Among 12 sheets that contain phosphorus, a crystal with a band gap of 1.687 eV, within 0.090 eV, was sought. The band gap was calculated for one candidate at a time with PBEsol in VASP 6.6.1. The mean nearest-neighbour distance of each candidate, taken from earlier calculations, is listed below.

| candidate | mean nearest-neighbour distance (Å) |
|---|---|
| Hf4P2Se3Cl2O | 2.4027 |
| ZrFePTe2 | 2.5080 |
| TlP | 2.7124 |
| V2PTe2 | 2.4804 |
| B3PN2 | 1.5369 |
| VSbP2Cl2 | 2.5396 |
| GaP | 2.4522 |
| SrPbPBr | 2.8860 |
| AlP | 2.2639 |
| InP | 2.6602 |
| BePO3 | 1.6363 |
| BP | 1.8479 |

The choice of candidates relied on earlier results for sheets that contain phosphorus, in which the band gap is mostly smaller where the mean nearest-neighbour distance is larger.

For VSbP2Cl2, the first candidate, the calculated band gap is 0.000 eV. To raise the result, a candidate with a smaller mean nearest-neighbour distance was selected: BePO3, with 1.6363 Å. It gives 3.062 eV. Since the value exceeds the target, AlP was taken next because of its larger mean nearest-neighbour distance of 2.2639 Å. The result is 2.296 eV. Too high. Moving to a larger mean nearest-neighbour distance, the next candidate is ZrFePTe2 (2.5080 Å), which yields 0.000 eV. A straight line through the last two results puts the target at a mean nearest-neighbour distance of about 2.3286 Å. Of the remaining candidates, Hf4P2Se3Cl2O (2.4027 Å) comes nearest and gives 0.334 eV. The search was stopped after five runs. According to the results so far and the rule used to select candidates, the sought crystal should have a mean nearest-neighbour distance in the range 2.2639 Å to 2.4027 Å. No untried candidate lies in this range, and the closest value obtained was 2.296 eV, for AlP.